Which of 8 crystals of three elements has a minimum direct gap of 3.7 eV, to within 0.1 eV? The minimum direct gap is obtained candidate by candidate from B3LYP calculations in VASP 6.6.1. A relaxation with PBE preceded these calculations and supplied the crystal structures. The mean atomic mass of each candidate is already known and is listed below.

| candidate | mean atomic mass (u) |
|---|---|
| ZrHfO4 (P-4m2) | 55.62 |
| InAgBr2 (P-3m1) | 95.62 |
| HfTiO4 (P-42_1m) | 48.39 |
| Sc2InN3 (P-3m1) | 41.13 |
| MgZrO3 (C2/m) | 32.71 |
| ZnCd3Se4 (P-43m) | 89.81 |
| ZrHf3O8 (P1) | 62.89 |
| CsFeS2 (Immm) | 63.22 |

Earlier calculations on crystals of three elements indicate that mean atomic mass and minimum direct gap mostly move in opposite directions: a higher mean atomic mass usually accompanies a smaller minimum direct gap. The candidates are chosen accordingly.

For the first candidate, ZnCd3Se4, the calculation gives 1.8 eV.

The value lies below the target. The search therefore moves to CsFeS2, with a lower mean atomic mass of 63.22 u, and obtains 2.9 eV.

The last two results, taken on a straight line, point to a mean atomic mass of about 43.88 u. The closest remaining crystal, Sc2InN3 with 41.13 u, gives 3.7 eV.

The target of 3.7 eV is reached by Sc2InN3, with 3.7 eV, after three runs.